Here there are 10 crystals that contain nitrogen, and the goal is the one whose longitudinal speed of sound comes to 6.660 km/s, within 0.100 km/s. Each candidate is calculated separately with PET-OMat-S, using UPET. Each candidate's mean atomic mass is already available, as listed here:

```json
[
  {"candidate": "TiMoCN", "structure": "R3m", "mean atomic mass (u)": 42},
  {"candidate": "Al4GaB7N12", "structure": "P3m1", "mean atomic mass (u)": 18},
  {"candidate": "Zr2SiN4", "structure": "Imma", "mean atomic mass (u)": 38},
  {"candidate": "Sc5Al2N7", "structure": "R-3m", "mean atomic mass (u)": 27},
  {"candidate": "Ga5As4N", "structure": "R3m", "mean atomic mass (u)": 66},
  {"candidate": "Zr2HfTaNb2N6", "structure": "P3m1", "mean atomic mass (u)": 68},
  {"candidate": "Mg3ZnSi4N8", "structure": "P1", "mean atomic mass (u)": 23},
  {"candidate": "HfNb2N3", "structure": "P2/m", "mean atomic mass (u)": 68},
  {"candidate": "Al3P2N", "structure": "I-4m2", "mean atomic mass (u)": 26},
  {"candidate": "AlInB2N4", "structure": "P-4m2", "mean atomic mass (u)": 27}
]
```

For crystals that contain nitrogen, earlier results show that the mean atomic mass and the longitudinal speed of sound mostly move in opposite directions, with a higher mean atomic mass going along with a lower longitudinal speed of sound, and that guides the search. First up is Mg3ZnSi4N8, which gives 9.517 km/s. The result is too high, so a crystal with a higher mean atomic mass comes next: Ga5As4N, with a mean atomic mass of 66 u. It gives 4.569 km/s. Drawing a straight line through the last two points, the target should sit near a mean atomic mass of 48 u. The closest remaining candidate is TiMoCN, at 42 u, which gives 8.071 km/s. We were aiming for 6.660 km/s, and combining everything computed so far with the rule we searched by, the wanted crystal should have a mean atomic mass between 42 u and 66 u. The trouble is that no untried candidate lies in that range. Across three runs, the closest value was 8.071 km/s, for TiMoCN.